At which biaxial strain in the (001) plane does TiTaO4 (P-42_1m) reach a density of 7.430 g/cm³, within 0.009 g/cm³? AM05 calculations in VASP answer this. Only the settings -2.25, -1.5, -0.75 and 0 % are available for runs.

The run at 0 % comes out at 7.247 g/cm³. Value too low. Since stretching a crystal usually lowers its density, next: −1.5 %, giving 7.367 g/cm³. The last two runs, joined by a straight line, point to about −2.29 %. At −2.25 %, the closest available, the result is 7.427 g/cm³. −2.25 % meets the target with 7.427 g/cm³. Total: three runs.